Problem: find the pressure for which the density of ScGe2SbTe5 (P3m1) equals 6.0 g/cm³ within a tolerance of 0.1 g/cm³. Calculations use r2SCAN+rVV10 in VASP 6.6.1. Consider only 0, 1, 2 and 3 GPa, since runs at any other setting are not possible here.

A first calculation at 1 GPa gives 6.2 g/cm³.

The current result is too high. It is known that pressure raises the density. The search therefore moves to 0 GPa, which gives 6.0 g/cm³. This meets the target of 6.0 g/cm³ within the tolerance. The search ends after two runs.